Finding the pressure that gives GaAs (zinc blende) the wanted entropy at 298 K

This entry searches for the pressure at which the entropy at 298 K of GaAs (zinc blende) is 32.03 J/(K·mol of atoms), allowing 0.05 J/(K·mol of atoms). PBEsol calculations in VASP 6.6.1 supply the values. The setup allows runs at 0, 2, 4 and 6 GPa, with no settings in between or beyond these.

Starting at 0 GPa, the calculation gives 33.10 J/(K·mol of atoms). The starting point was the extreme setting, and the value it produced was too high. Because no setting lies further out, the remaining candidates are all on one side. Running 2 GPa gives 32.66 J/(K·mol of atoms).

A straight line through the last two runs reaches the target at about 4.9 GPa. The nearest available setting is 4 GPa, which gives 32.31 J/(K·mol of atoms). The straight line through the two latest points crosses the target at roughly 5.6 GPa. At 6 GPa, the nearest setting, the value is 32.04 J/(K·mol of atoms). This lies within the tolerance of the target, so the search ends here.